To find the biaxial strain in the (001) plane that gives TiO2 (I4_1/amd) a volume per atom of 11.41 Å³ (within 0.01 Å³), we ran a series of PBEsol calculations in VASP. Only the settings -2, -1, 0, +1 and +2 % can be used here, so any value in between has to be judged from these runs.

A first calculation at -1 % returns 11.30 Å³. The current value is too low, and stretching a crystal usually gives it more volume. This points to +1 % as the next setting. The run gives 11.41 Å³. That result is close enough to the target, and the search ends.